For Ga5InAs3P3 (Pm), we are looking for the share of As replaced by Sb that gives a mean nearest-neighbour distance of 2.3910 Å within 0.0030 Å. Each run is a PBEsol calculation in VASP. For now, the set of settings we can run is limited to 0, 33.3, 66.7 and 100 %.

First up is the run at 100 %, which gives 2.4435 Å.

A value that is too high from the very end of the range narrows things down to one side. Our next run therefore used 66.7 %, and it returned 2.4265 Å.

We are heading the right way and need to go further, so the next run is at 33.3 %. It comes out at 2.4089 Å.

The last step helped but did not reach the target, so we continued to 0 %. The result is 2.3913 Å.

That is within the tolerance, so the search ends here after four runs.